Thickness of a film with (110) faces as a route to a target mean nearest-neighbour distance in Si2GeC (I-42d)

At what thickness of a film with (110) faces does the mean nearest-neighbour distance of Si2GeC (I-42d) reach 1.9783 Å within 0.0030 Å? Runs with r2SCAN in VASP 6.6.1 settle this. Calculations are available only at 3.5, 5.3, 7 and 8.8 Å, so the answer must be chosen from these settings.

Starting at 8.8 Å gives 1.9924 Å. A value above the target at the extreme first setting leaves only the settings on one side. Of these, 5.3 Å comes next and yields 1.9700 Å.

The target lies between the results at 5.3 Å and 8.8 Å, so the next run is at 7 Å, between them. It gives 1.9778 Å. This meets the target of 1.9783 Å within the tolerance, and no further runs are needed.

For reference, the runs described above are listed below in the order of execution.

| thickness (Å) | mean nearest-neighbour distance (Å) |
|---|---|
| 8.8 | 1.9924 |
| 5.3 | 1.9700 |
| 7 | 1.9778 |